**Matching a required density within crystals that contain aluminium**

Among 10 crystals that contain aluminium, one with a density of 6.9 g/cm³, within 0.1 g/cm³, is sought. Calculations use SevenNet-l3i5 in SevenNet, one candidate per run.

For guidance, the already known mean atomic mass of the candidates is tabulated below.

```
candidate,mean atomic mass (u)
AlAg (WC type),67
Mn2AlB2 (Cmmm),32
Cr2Al (I4/mmm),44
MgSc2ZnAl2O8 (Imm2),26
LuAl2InO6 (R3),44
ZnAl2Ga2Pt (R3m),76
AlIn3N4 (Cm),53
AlBiAsP (Pmm2),85
RbAlSiO4 (P6_3),29
ScAl5WO12 (P1),29
```

The choice of candidate follows a trend seen in earlier results for crystals that contain aluminium. There, a higher mean atomic mass mostly comes with a higher density. First run: Cr2Al, giving 5.8 g/cm³. The last value is too low. Moving to a higher mean atomic mass, the next candidate is AlAg, with 67 u. It gives 6.6 g/cm³. A straight line through the last two results places the target at a mean atomic mass of about 76 u. Of the remaining candidates, ZnAl2Ga2Pt is nearest, at 76 u, and gives 6.9 g/cm³. With 6.9 g/cm³, ZnAl2Ga2Pt meets the target of 6.9 g/cm³.